Target: a volume per atom of 11.29 Å³ for WMoN2 (P3m1), within 0.03 Å³. Setting: biaxial strain in the (0001) plane. Method: PET-MAD-S 1.6 in UPET 0.3.1. Calculations are available only at -4.5, -3, -1.5 and 0 %.

Run one uses 0 % and gives 11.84 Å³. Because stretching a crystal usually gives it more volume, a result that is too high points to -3 %. That setting gives 11.47 Å³. A linear estimate from the last two runs gives about -4.5 %. We run at -4.5 %, the closest setting, and obtain 11.28 Å³. The target is reached within the tolerance. In total, three runs were made.